# Locating the strain along [0001] under uniaxial stress at which LuFe6Si3Ge3 (P-6m2) attains a required density

This section describes a search for the strain along [0001] under uniaxial stress at which the calculated density of LuFe6Si3Ge3 (P-6m2) equals 8.111 g/cm³ within 0.006 g/cm³. All runs used PBEsol as implemented in GPAW 26.7.0. Runs are available at 0, +0.8, +1.6 and +2.4 % and at no other settings.

A calculation at 0 % gives a value of 8.188 g/cm³. Given that stretching a crystal usually lowers its density, and that the value found so far is too high, the search continues at +0.8 %. The result there is 8.151 g/cm³. A straight line through the last two runs reaches the target at about +1.66 %. The nearest available setting is +1.6 %, which gives 8.112 g/cm³. As this falls within the tolerance, the search stops, having taken three runs in total.